Using MACE with MACE-MPA-0, mean nearest-neighbour distance is calculated candidate by candidate to find which of 12 crystals that contain iridium reaches 1.93 Å within 0.03 Å.

Known values of mean atomic mass for all candidates are given in the following table.

| candidate | structure | mean atomic mass (u) |
|---|---|---|
| IrRuSi2 | Pmn2_1 | 87 |
| Ni4Ir5 | I4/mmm | 133 |
| Al9CuAgIr | P4mm | 51 |
| AlIr | P3m1 | 110 |
| Al3PtIr | P3m1 | 94 |
| Li2IrReO6 | R-3 | 49 |
| IrRu5 | P-6m2 | 116 |
| Co2Ir | P3m1 | 103 |
| SrIr2 | cubic Laves | 157 |
| Ir2RuWO8 | Pmmm | 66 |
| TaIrSi | Pnma | 134 |
| Co3Ir2Ru | P3m1 | 110 |

Earlier results for crystals that contain iridium indicate that those with a higher mean atomic mass mostly have a larger mean nearest-neighbour distance, which is used to guide the search.

The calculation for Co3Ir2Ru comes first and returns 2.54 Å.

Next is Al9CuAgIr, whose mean atomic mass of 51 u is lower. Its result is 2.72 Å.

The result for Al9CuAgIr moved away from the target, against the rule of thumb, so mean atomic mass is not the only factor. The search continues. Since the value is too high, Li2IrReO6 is tried next, having a lower mean atomic mass of 49 u. It yields 1.94 Å.

Matching the target of 1.93 Å, this crystal is the one sought, found after three runs.